# Search among crystals that contain hafnium for a wanted volume per atom

Using the unnamed code with r2SCAN+D3(BJ), the volume per atom was computed candidate by candidate to find which of 11 crystals that contain hafnium comes to 25.092 Å³ within 0.500 Å³.

Already available for all candidates is the mean atomic mass, as listed here.

```
candidate   structure  mean atomic mass (u)
Hf3TaSe6S2       P2/m                104.53
HfSe2       CdI2 type                112.14
SrHfO3         P4/mbm                 62.82
Hf2TiTaN2        Amm2                102.30
Zr3HfO8          Pmm2                 48.35
HfZnO3            R-3                 58.37
ZrHfS4           C2/m                 66.33
Zr3HfSe8        P-4m2                 90.33
ZrHfTeS3           Cm                 82.25
ZrHf2TiS8        P2/m                 62.71
Hf2TiNbN2        Amm2                 87.63
```

For crystals that contain hafnium, earlier results indicate that the volume per atom is mostly larger where the mean atomic mass is higher. This relation was used to choose candidates.

1. For HfZnO3, the first candidate, the result is 11.427 Å³.
2. Below target. Next is HfSe2, chosen for its higher mean atomic mass (112.14 u), with the result 25.218 Å³.

This matches 25.092 Å³ within the tolerance, and the search ends with this crystal.